At which strain along [11-20] under uniaxial stress does the uniaxial stress of In4Te2SeS (P3m1) come to 0.203 GPa, within 0.050 GPa? This is determined by calculations with PBE+D3 in CP2K 2026.2. No settings other than -1, -0.5, +0.5 and +1 % can be run.

A first run at -1 % gives a value of -0.489 GPa. The result so far is too low, and more stretching needs more tensile stress. On that basis the search continues with +0.5 %, which returns 0.211 GPa. This meets the target: at +0.5 % the value is 0.211 GPa, after two runs.